### Finding the biaxial strain in the (0001) plane that gives BiFeO3 (R3c) a set mean nearest-neighbour distance

The task is to set the biaxial strain in the (0001) plane so that the mean nearest-neighbour distance of BiFeO3 (R3c) is 1.9923 Å, give or take 0.0005 Å. We use HSE06 calculations in the unnamed plane-wave code. Only the following settings are possible for the runs: -3, -2, -1 and 0 %.

At 0 %, the first run gives 2.0021 Å. It is known that stretching a crystal usually moves its atoms apart. The current value is too high, so the next setting was -2 %. This run gave 1.9956 Å. We draw a straight line through the last two results. It meets the target at about -3.0 %. So we run at -3 %, the closest available setting, and get 1.9922 Å. That is close enough to the target of 1.9923 Å. The search stops here.